For Zr2SN2 (P6_3/mmc), the aim is a volume per atom of 13.989 Å³, within 0.020 Å³. The pressure is varied, and each setting is calculated with PBEsol in Quantum ESPRESSO 7.5. Runs can be carried out at 0, 1.5, 3 and 4.5 GPa, and at no other setting.

The search begins at 4.5 GPa, which yields 13.865 Å³. Because pressure lowers the volume per atom, the search can respond to a value that is too low in a definite way. It continues with 3 GPa. That run gives 13.976 Å³. This result is within the tolerance. No further run is needed.